Here we search for the thickness of a film with (11-20) faces that brings the minimum direct gap of HgTe (wurtzite) to 1.4 eV, to within 0.1 eV. Each trial is a calculation with PBEsol in PySCF. Only 4.6, 6.9, 9.2 and 11.5 Å are available as settings for the runs, and any answer must be chosen from among them.

A first run at 9.2 Å gives us 1.1 eV.

The value falls short of the target, but we need a second point to see the trend. At 11.5 Å we obtain 0.9 eV.

Since the result got worse, we go in the opposite direction to 4.6 Å and obtain 2.1 eV.

One of the runs at 4.6 Å and 9.2 Å is above the target and the other below, so we choose 6.9 Å in between. The result is 1.4 eV.

That result is close enough to the target, 1.4 eV, and the search ends after four runs.